**Searching among crystals that contain germanium for a given effective electron mass**

Among 14 crystals that contain germanium, which reaches an effective electron mass of 0.21 mₑ to within 0.03 mₑ? GPAW calculations with GLLB-SC, one candidate at a time, will tell. The calculations use structures relaxed previously with PBEsol. The band gap of each candidate is known from earlier calculations:

| candidate | structure | band gap (eV) |
|---|---|---|
| CdGePbS4 | I-4 | 3.39 |
| Ti3GeO8 | P2/m | 3.56 |
| Ge3Sn3N8 | R-3m | 1.90 |
| Li8GeO6 | R-3 | 7.22 |
| ZnGeN2 | R-3m | 1.80 |
| Mg4Hf2SiGeN8 | P1 | 4.92 |
| GeSnTeS | R3m | 0.37 |
| Si3Ge3N8 | Pm | 5.20 |
| CdGeN2 | R-3m | 0.82 |
| MgGeO3 | R-3 | 6.72 |
| SiGeO4 | Cmmm | 5.36 |
| ZrSi3GeSnN8 | R3m | 2.18 |
| Zr2Si3GeN8 | R3m | 2.37 |
| Hf2Si3GeN8 | Pm | 4.00 |

Earlier results for crystals that contain germanium show that those with a larger band gap mostly have a larger effective electron mass. This guides the choice of candidates.

1. The calculation for Mg4Hf2SiGeN8, the first candidate, yields 0.34 mₑ.
2. Above the target. Next is Hf2Si3GeN8, whose band gap is smaller at 4.00 eV, with a result of 0.52 mₑ.
3. Hf2Si3GeN8 breaks the rule of thumb: its result lies further from the target, so more than the band gap plays a part. Since that is too high, Ge3Sn3N8, with a smaller band gap of 1.90 eV, is next. Result: 0.14 mₑ.
4. From the last two results, a linear estimate puts the target near a band gap of 2.29 eV. The next candidate is therefore Zr2Si3GeN8, with 2.37 eV. It gives 0.24 mₑ.

It meets the target 0.21 mₑ, and the search ends with this crystal.